Here is the search for a formation energy of -1.7232 eV/atom, within 0.0800 eV/atom, among 15 crystals that contain zinc. Each candidate was calculated in turn with MACE-MPA-0 in MACE. I have listed the volume per atom for every candidate below, as known from earlier calculations.

```
candidate              volume per atom (Å³)
Zn3Pt3Si2 (Pmmm)                       14.3
Zn7CuO8 (Amm2)                         12.4
MgZn3Cd2O6 (P31m)                      13.8
ZnNiSb (half-Heusler)                  17.7
ZnAg2SnS4 (Aem2)                       23.7
Mn3Zn2Au (Cmmm)                        14.7
ZnAg2SnO4 (P-3m1)                      14.5
ZnGeO3 (R-3)                           10.3
CdZnS2 (Ima2)                          23.1
Zn2Cd2GeSn3O12 (R3)                    12.3
Mg2ZnSe2S (I-4m2)                      24.7
ZnSiO3 (Imm2)                           9.2
Zn4SnS5 (R-3m)                         18.0
Mn6ZnAlC2 (P4/mmm)                     11.4
ZnBeO2 (Pmn2_1)                         9.4
```

The guide here was a trend from earlier results for crystals that contain zinc, in which a larger volume per atom mostly comes with a higher formation energy. The first candidate was ZnSiO3, and its formation energy came out as -2.1978 eV/atom. Too low, so I picked Zn2Cd2GeSn3O12, whose volume per atom of 12.3 Å³ is larger. Its result was -1.6138 eV/atom. Going by a straight line through the last two results, a volume per atom of about 11.7 Å³ should hit the target. That made Mn6ZnAlC2, with 11.4 Å³, the next choice, and it gave -0.1711 eV/atom. Contrary to the rule of thumb, Mn6ZnAlC2 ended up further from the target, so other things besides the volume per atom matter too. Since the result was too high, I moved to a crystal with a smaller volume per atom, ZnBeO2 (9.4 Å³), and got -2.1281 eV/atom. A straight line through the last two results puts the target at a volume per atom of about 9.8 Å³. Of the candidates left, ZnGeO3 comes nearest (10.3 Å³), and it gave -1.7022 eV/atom. Since this is within the tolerance, this crystal is the answer, found after five runs.